# A search of crystals that contain gallium for a specified minimum direct gap

The task was to identify which of 9 crystals that contain gallium has a minimum direct gap of 0.898 eV within 0.040 eV. The minimum direct gap was computed successively for individual candidates with MS2 in GPAW.

The following table gives the volume per atom of the candidates, taken from earlier calculations.

```
candidate      structure  volume per atom (Å³)
ZrGaAu      half-Heusler                 20.21
HfGaAu      half-Heusler                 19.80
GaN             wurtzite                 11.83
Be2GaN2Cl          P-6m2                  9.96
LiGaO2              R-3m                  8.98
AlGaAg2Te4           I-4                 29.83
Ga2InAsP2           P3m1                 23.04
TiGaAu      half-Heusler                 18.28
GaB2P3             I-4m2                 14.30
```

Among crystals that contain gallium, a larger volume per atom has mostly been found together with a smaller minimum direct gap in earlier results, and the selection of candidates was guided accordingly. For TiGaAu, the first candidate, the calculation yields 0.999 eV. With the value above the target, the search moved to ZrGaAu, a crystal with a larger volume per atom (20.21 Å³), which gives 0.682 eV. A straight line through the two most recent results meets the target at a volume per atom near 18.89 Å³. The nearest remaining candidate, HfGaAu with 19.80 Å³, gives 0.879 eV. As this value matches the target within the tolerance, the search ends with this crystal, after three runs in total.